# TaGa (Cmmm): choosing the strain along [010] under uniaxial stress to reach a given density of states near the Fermi level

To find the strain along [010] under uniaxial stress that gives TaGa (Cmmm) a density of states near the Fermi level of 0.44 states/eV per atom within 0.01 states/eV per atom, I ran a series of PBE calculations with PySCF. I could run the calculations only at the following settings: -3, -1.5, 0, +1.5 and +3 %.

The starting point was 0 %, where the value came out as 0.40 states/eV per atom. Too low a value and no indication of direction led to a second run, at +1.5 %, which yielded 0.42 states/eV per atom.

According to a linear estimate, the target lies at about +3.0 %. The run at +3 %, as close to this as the settings allow, gave 0.45 states/eV per atom. The run at +3 % gave 0.45 states/eV per atom, which meets the target of 0.44 states/eV per atom.